**Which strain along [001] under uniaxial stress gives HfCoNiSi2 (I-4m2) the wanted transverse strain**

We look for the strain along [001] under uniaxial stress that brings the transverse strain of HfCoNiSi2 (I-4m2) to −1.2 % (tolerance 0.1 %), calculating with PBE in VASP. Runs are restricted to -3, -1.5, +1.5 and +3 %, and no other settings can be requested.

The first run, at +1.5 %, gives −0.5 %. A crystal that is stretched in one direction usually shrinks across it. With the value so far too high, the search continues at +3 %, which yields −1.1 %. This is within the tolerance, so the search ends.